We screen 13 crystals that contain sulfur for a band gap of 2.3 eV, within 0.1 eV, calculating one candidate after another with PBE in GPAW. The underlying structures come from a prior relaxation with PBEsol. Each candidate's mean atomic mass is already available, as listed below.

```
candidate,mean atomic mass (u)
Zn4S3O (P3m1),46.71
BeCdSeS (R3m),58.11
ZnAu2GeS4 (I-42m),82.52
LiAgP2S6 (C2),36.91
CdCuS2 (P3m1),60.02
Nb2ZnCdS7 (C2),53.46
CrSnPb2S6 (Amm2),77.75
Zr3TiS8 (Pmm2),48.17
GePbTeS (R3m),109.87
InHgS2 (P6_3/mmc),94.88
CdS (P6_3mc),72.23
MgBeCdS3 (P3m1),40.32
Ca2SO (P4/mmm),32.05
```

In crystals that contain sulfur, earlier results link a higher mean atomic mass mostly to a smaller band gap. This trend guides which candidate comes next.

1. The band gap of LiAgP2S6, the first candidate, comes out as 1.2 eV.
2. This is too low, so a crystal with a lower mean atomic mass is next: Ca2SO, at 32.05 u. It gives 2.3 eV.

With the target of 2.3 eV met within tolerance, this crystal ends the search. In total, two runs were made.